**Searching crystals of 5 elements for a chosen band gap**

Which of 12 crystals of 5 elements has a band gap of 1.7 eV, within 0.2 eV? The band gap is calculated with r2SCAN in VASP, one candidate at a time.

Previous work has computed the mean nearest-neighbour distance for each candidate. The table collects these values.

```
candidate,mean nearest-neighbour distance (Å)
Mg4Ga2Ag2Se7S (Pm),2.443
Ga3In2SbAs3N3 (P31m),2.192
Li2LaYCu4P4 (P-3m1),2.483
CaZrHfPbO6 (R3m),2.103
CdSiGeSnO7 (P1),1.757
Zr3Hf3S2N6O (Cm),2.178
Al5InSbAs3P2 (P1),2.443
Sc4HfSi2GeO14 (Cm),1.785
ZnBeGeSnP4 (Aem2),2.298
CdAgAuSiSe4 (I-4),2.429
In3AgSbAsSe2 (Pmm2),2.673
GaAgHg2Se2S2 (Fmm2),2.433
```

The choice of candidates draws on a trend seen in crystals of 5 elements. There, a larger mean nearest-neighbour distance mostly goes with a smaller band gap.

The first calculation is for GaAgHg2Se2S2. It yields 0.3 eV.

The result is too low. The next pick is Ga3In2SbAs3N3, with a smaller mean nearest-neighbour distance of 2.192 Å. It returns 0.0 eV.

The guide misleads here. The result for Ga3In2SbAs3N3 moved away from the target, showing that the mean nearest-neighbour distance is not everything. We keep going. To bring the value up, we choose a crystal with a smaller mean nearest-neighbour distance, namely Sc4HfSi2GeO14 (1.785 Å). The result is 5.0 eV.

A linear estimate from the last two results points to a mean nearest-neighbour distance near 2.054 Å. The closest remaining candidate is CaZrHfPbO6, with 2.103 Å. Its result is 4.2 eV.

That is too high, so the next candidate should have a larger mean nearest-neighbour distance. The choice is Zr3Hf3S2N6O, whose mean nearest-neighbour distance is 2.178 Å. It gives 1.6 eV.

That makes this crystal the answer. It took five runs to find it.